Target: volume per atom of Ga5In3Sb8 (Pm) equal to 30.885 Å³, tolerance 0.020 Å³. Variable: strain along [001] under uniaxial stress. Method: PET-OMAD-S. Program: UPET. Runs are available only at the following settings: -0.5, 0, +0.5 and +1 %.

The initial calculation at 0 % yields 30.777 Å³. Because stretching a crystal usually gives it more volume, and the value obtained so far is too low, the search moves to +1 %. This run gives 30.936 Å³. From a linear estimate the target lies at about +0.68 %. At +0.5 %, the nearest available setting, the value is 30.854 Å³. The search ends without a setting that satisfies the tolerance. Adjacent settings +0.5 % and +1 % bracket the target of 30.885 Å³, but both miss it by more than the tolerance. +0.5 % comes closest, with 30.854 Å³. By linear interpolation, the target would be reached at about +0.69 %.